The question is which of 14 zinc vacancies in crystals that contain sulfur has a defect formation energy of 4.01 eV, within 0.07 eV. The defect formation energy is calculated for one candidate at a time with PBE in VASP. For each candidate, the table below gives the outward shift of the neighbours obtained in previous calculations.

```json
[
  {"candidate": "ZnS", "crystal structure": "R3m", "defect": "Zn vacancy (site 1 of 3), cell of 23 atoms", "mean outward shift of neighbours (Å)": -0.001},
  {"candidate": "Zn3Cd3Se2S4", "crystal structure": "P3m1", "defect": "Zn vacancy (next to 1 S and 3 Se), cell of 35 atoms", "mean outward shift of neighbours (Å)": -0.039},
  {"candidate": "Zn5CdSeS5", "crystal structure": "P3m1", "defect": "Zn vacancy (site 1 of 5), cell of 35 atoms", "mean outward shift of neighbours (Å)": -0.032},
  {"candidate": "Zn2Cd2TeS3", "crystal structure": "Pmm2", "defect": "Zn vacancy (next to 2 S and 2 Te), cell of 31 atoms", "mean outward shift of neighbours (Å)": -0.100},
  {"candidate": "Mg3Zn3SeS5", "crystal structure": "P3m1", "defect": "Zn vacancy (next to 4 S), cell of 35 atoms", "mean outward shift of neighbours (Å)": 0.086},
  {"candidate": "MgZn3HgS5", "crystal structure": "R3m", "defect": "Zn vacancy (site 1 of 3), cell of 29 atoms", "mean outward shift of neighbours (Å)": 0.011},
  {"candidate": "MgZn2CdS4", "crystal structure": "P3m1", "defect": "Zn vacancy (site 1 of 2), cell of 31 atoms", "mean outward shift of neighbours (Å)": 0.093},
  {"candidate": "ZnCd2Se2S", "crystal structure": "Imm2", "defect": "Zn vacancy, cell of 29 atoms", "mean outward shift of neighbours (Å)": -0.010},
  {"candidate": "Na2ZnS2", "crystal structure": "Ibam", "defect": "Zn vacancy, cell of 29 atoms", "mean outward shift of neighbours (Å)": 0.182},
  {"candidate": "Zn5SeS4", "crystal structure": "I-4", "defect": "Zn vacancy (next to 3 S and 1 Se), cell of 29 atoms", "mean outward shift of neighbours (Å)": -0.056},
  {"candidate": "Zn4CdSeS4", "crystal structure": "Imm2", "defect": "Zn vacancy (site 2 of 4), cell of 29 atoms", "mean outward shift of neighbours (Å)": 0.020},
  {"candidate": "Zn3Se2S", "crystal structure": "P6_3mc", "defect": "Zn vacancy (next to 4 Se), cell of 35 atoms", "mean outward shift of neighbours (Å)": -0.138},
  {"candidate": "CdZnS2", "crystal structure": "P3m1", "defect": "Zn vacancy, cell of 35 atoms", "mean outward shift of neighbours (Å)": 0.061},
  {"candidate": "Zn5Se2S3", "crystal structure": "Cm", "defect": "Zn vacancy (site 5 of 5), cell of 29 atoms", "mean outward shift of neighbours (Å)": 0.023}
]
```

Earlier results for zinc vacancies in crystals that contain sulfur show that those with a larger outward shift of the neighbours mostly have a higher defect formation energy. This guides the choice of the next candidate.

1. Starting with the Zn vacancy in Zn5CdSeS5, one obtains 3.81 eV.
2. The result falls short of the target. The next candidate is therefore the Zn vacancy in ZnS, whose outward shift of the neighbours is larger at -0.001 Å. Its result is 2.42 eV.
3. Against the expected tendency, the Zn vacancy in ZnS lies further from the target than the previous candidate. The outward shift of the neighbours is thus not the only factor, and the search goes on. Being below the target, the result points to a crystal with a larger outward shift of the neighbours. For the Zn vacancy in MgZn2CdS4, with 0.093 Å, the calculation gives 4.10 eV.
4. The last two results, connected by a straight line, point to an outward shift of the neighbours of about 0.088 Å. The next candidate is therefore the Zn vacancy in Mg3Zn3SeS5, whose outward shift of the neighbours of 0.086 Å is closest. Its result is 4.14 eV.
5. Contrary to expectation, the calculation for the Zn vacancy in Mg3Zn3SeS5 moves the result away from the target. The outward shift of the neighbours is therefore not decisive by itself. The search is continued. Since the value is too high, the search moves to a smaller outward shift of the neighbours and takes the Zn vacancy in CdZnS2 (0.061 Å), which yields 3.95 eV.

The crystal thus meets the target of 4.01 eV, and no further candidate is examined.